This page records a search among 11 crystals of space group I4/mcm that contain fluorine for a mean nearest-neighbour distance of 1.4751 Å (tolerance 0.0300 Å). Each candidate was calculated individually with PBE as implemented in GPAW.

The mean atomic mass is available for all candidates and is tabulated here.

```
candidate  mean atomic mass (u)
LiHF2                      11.5
PdPbF4                     64.9
AlTlF4                     51.2
KAuF4                      52.0
CsPbF3                     79.4
BaPdF4                     53.3
CsAgF3                     59.6
NaAuF4                     49.3
SrPdF4                     45.0
CrCdF4                     40.1
NaHF2                      15.5
```

Among crystals of space group I4/mcm that contain fluorine, a higher mean atomic mass has in earlier results mostly gone together with a larger mean nearest-neighbour distance, and the search makes use of this.

1. The search begins with AlTlF4, which gives 2.0176 Å.
2. To lower the result, a candidate with a lower mean atomic mass is needed. NaHF2, at 15.5 u, gives 1.4857 Å.

The result for NaHF2, 1.4857 Å, lies within the tolerance, which ends the search after two runs.